**Se (P3_121): finding the biaxial strain in the (0001) plane that gives the wanted band gap**

We want the band gap of Se (P3_121) to be 1.152 eV, give or take 0.020 eV. The setting we change is the biaxial strain in the (0001) plane. Each run is an HSE06 calculation in VASP 6.6.1. We did not relax the structures with the same method. That step was done with PBE+D3(BJ). Keep the available settings in mind. They are -2, -1, 0, +1 and +2 %, and nothing in between.

Our first setting is 0 %. It gives 1.107 eV. We are below the target, but one run gives no direction. The second run, at -1 %, gives 1.007 eV. Wrong direction. We go to the other side, to +1 %, and get 1.209 eV. Here the search ends without a match. Between the neighbouring settings 0 % and +1 %, the results bracket 1.152 eV. Neither is close enough. The closer one is 0 %, at 1.107 eV. A straight-line estimate puts the target at roughly +0.4 %.